We need the share of Si replaced by Sn that brings the lattice parameter a of SiSeS (single layer) to 3.54 Å, within 0.02 Å. Runs are made with LDA in CP2K. The calculations cover 0, 25, 50, 75 and 100 %. No other settings are available.

Start at 100 %. Result: 3.69 Å. Run one was made at an extreme setting and came out too high. That leaves settings on one side only. 75 % is next, with a result of 3.61 Å. A straight line through the last two runs reaches the target at about 53 %. The nearest available setting is 50 %. It gives 3.54 Å. The target was 3.54 Å. This result is within the tolerance, so the search stops.